The task was to find the biaxial strain in the (001) plane at which the mean nearest-neighbour distance of LaTaO4 (Cmc2_1) reached 2.0546 Å, within 0.0010 Å. This was answered with calculations using PBE in VASP 6.6.1. Runs were limited to -1.5, 0, +1.5 and +3 %, and the answer was sought among these settings only.

At 0 %, the first calculation gave 2.0398 Å.
Because stretching a crystal usually moves its atoms apart, a value that was too low pointed towards +3 %. The run at +3 % gave 2.0540 Å.
The value fell within the tolerance around the target of 2.0546 Å, which ended the search.